Target: a band gap of 0.5 eV (tolerance 0.1 eV) among 12 crystals that contain gallium. I run PBE+D3(BJ) in GPAW on one candidate after another.

The mean nearest-neighbour distance of every candidate is known from earlier calculations. I list them here.

```
candidate        structure  mean nearest-neighbour distance (Å)
GaCuSb2Se5            P3m1                               2.6940
Ga5InTe5Se              Cm                               2.5808
Ga3Te2S               C2/m                               2.4886
GaAlN2               P-4m2                               1.9200
Al5Ga2InTe3Se5          Pm                               2.5105
GaS                    R3m                               2.3555
GaAuSeS              P-6m2                               2.4425
Ga2HgSe4               I-4                               2.4758
LiGaGe              P6_3mc                               2.5972
AlGaS3              Pmn2_1                               2.2351
GaInBiI             P6_3mc                               2.8322
Al4Ga2In2Te3Se5         Pm                               2.5157
```

For crystals that contain gallium, earlier results suggest that the band gap is mostly smaller where the mean nearest-neighbour distance is larger. I pick candidates on that basis. I start with Al5Ga2InTe3Se5: 0.9 eV. The result is too high. Next is LiGaGe, with a mean nearest-neighbour distance of 2.5972 Å, which is larger. It gives 0.0 eV. The linear estimate from the last two results is a mean nearest-neighbour distance of roughly 2.5490 Å. The closest remaining candidate is Ga5InTe5Se, at 2.5808 Å. Result: 0.5 eV. This is the crystal sought. Search finished after three runs.